At what biaxial strain in the (001) plane does the longitudinal speed of sound of GaP (zinc blende) come to 6.20 km/s, within 0.01 km/s? To find out, calculations were run with PBEsol in Quantum ESPRESSO 7.5. Calculations are available only at the settings -1.5, -0.75, 0, +0.75 and +1.5 %.

The initial run is made at 0 % and gives 6.10 km/s. Since the result is too low and its dependence on the setting is not yet known, a second calculation is made at +1.5 %, giving 6.01 km/s.

The last two results, joined by a straight line, point to about -1.67 %. Since the nearest available setting is -1.5 %, the next run is made there. It gives 6.19 km/s. This meets the target of 6.20 km/s within the tolerance, and the search concludes after three runs.

The table below lists all runs described above, in the order in which they were carried out.

```
strain (%)  longitudinal speed of sound (km/s)
0                                         6.10
1.5                                       6.01
-1.5                                      6.19
```